# Selection of a crystal with a given formation energy from crystals that contain antimony

A formation energy of −0.1111 eV/atom, within 0.0200 eV/atom, is looked for among 11 crystals that contain antimony. Candidates are calculated singly with r2SCAN in GPAW. The candidates are listed with their known mean atomic mass.

```
candidate       structure  mean atomic mass (u)
K6NbSbSe8              R3                 67.56
InAuSb               Amm2                144.52
Ga2CuSbS2           I-4m2                 64.81
Al8In2Sb2As3P5         Cm                 53.43
Ga3In4Sb4As3           Cm                 98.59
GaInSbAs               Pm                 95.31
InGeSnSb3Te8           Pm                120.87
InSb                 Cmcm                118.29
SnSb            CsCl type                120.23
Au4SnSb                R3                171.39
SnSbPS6                R3                 51.53
```

Earlier results for crystals that contain antimony show that those with a higher mean atomic mass mostly have a higher formation energy. This was used to guide the choice of candidates.

1. For K6NbSbSe8, the first candidate, a formation energy of −1.1849 eV/atom is calculated.
2. Since the value is too low, a higher mean atomic mass is looked for. Au4SnSb (171.39 u) is chosen and gives 0.0579 eV/atom.
3. The linear estimate from the last two results is a mean atomic mass of about 157.27 u. The remaining candidate nearest to that is InAuSb, at 144.52 u, and it gave −0.0985 eV/atom.

Since the result lies within the tolerance of the target, the search among the crystals is ended here, after three runs.